Aim: find the pressure at which HfW2CN2 (P3m1) has a density of 15.302 g/cm³, within 0.030 g/cm³. The runs use r2SCAN in VASP. Worth bearing in mind that runs are limited to 0, 3, 6, 9 and 12 GPa.

We begin at 0 GPa, which gives 15.035 g/cm³.

Current result too low. Physically, pressure raises the density. That points towards 6 GPa, which returns 15.305 g/cm³. That is within the tolerance of the target, so the search stops here after two runs.